We searched for the pressure that brings the Fermi velocity of NbRu (P4/mmm) to 4.94 ×10⁵ m/s within 0.02 ×10⁵ m/s, using PBEsol in VASP. Runs are available only at 0, 5, 10, 15 and 20 GPa.

At 5 GPa, the starting value is 4.77 ×10⁵ m/s. The value is too low. With only one point, the direction is unclear, so we try 15 GPa, which gives 4.95 ×10⁵ m/s. The target, 4.94 ×10⁵ m/s, is met within tolerance, and the search ends. By interpolation, the value 4.94 ×10⁵ m/s itself lies at about 14.44 GPa.